Runs in GPAW 26.7.0 with PBE are used to find the strain along [11-20] under uniaxial stress at which the band gap of NbCuO3 (R-3c) comes to 0.23 eV, to within 0.01 eV. The choice is restricted to -3, -2, -1 and 0 %.

At 0 %, the first calculation gives 0.32 eV. The first run used the setting at one end of the range, and its value was too high. Only settings on one side remain, so −2 % is next. It gives 0.23 eV. That meets the target of 0.23 eV within the tolerance, so no further runs are needed.